Using PBEsol in VASP 6.6.1, the formation energy is calculated candidate by candidate until one of the 15 crystals that contain titanium comes within 0.100 eV/atom of -1.612 eV/atom. Listed below is the mean nearest-neighbour distance of the candidates, as found in earlier calculations.

| candidate | mean nearest-neighbour distance (Å) |
|---|---|
| BaTiS3 (R3m) | 2.501 |
| Zr2TiMo2N5 (R-3m) | 2.172 |
| Ti2NbNi2Si3 (Pm) | 2.386 |
| HfTiNb2N4 (Pmm2) | 2.161 |
| LuTiRu2 (Heusler) | 2.740 |
| ZrTiSn2O6 (Pmm2) | 1.998 |
| TiAlCoRh (Pmmm) | 2.550 |
| TiSn3Te4S4 (R3m) | 2.605 |
| BaSrTiNbO6 (P4mm) | 2.142 |
| SrTi2PbO6 (I4mm) | 2.038 |
| TiTa2Mo2C5 (I4/mmm) | 2.140 |
| Na2TiMoO6 (R3) | 1.944 |
| ZrTiN2 (R-3m) | 2.171 |
| TiTaGe2 (Immm) | 2.596 |
| TiNbO4 (P4/mmm) | 2.108 |

For crystals that contain titanium, earlier results suggest that the formation energy is mostly higher where the mean nearest-neighbour distance is larger. Candidates are chosen with this in mind. A first calculation for ZrTiSn2O6 yields a formation energy of -2.448 eV/atom. With the result too low, Zr2TiMo2N5 follows, having a larger mean nearest-neighbour distance of 2.172 Å. It gives -1.282 eV/atom. A straight line through the last two results puts the target at a mean nearest-neighbour distance of about 2.123 Å. Of the remaining candidates, TiNbO4 comes nearest (2.108 Å), and it gives -2.739 eV/atom. Drawing a straight line through the last two points, the target lies near a mean nearest-neighbour distance of 2.158 Å. The closest candidate left is HfTiNb2N4, at 2.161 Å, with a result of -1.599 eV/atom. That makes it the crystal sought, and the search stops after four runs.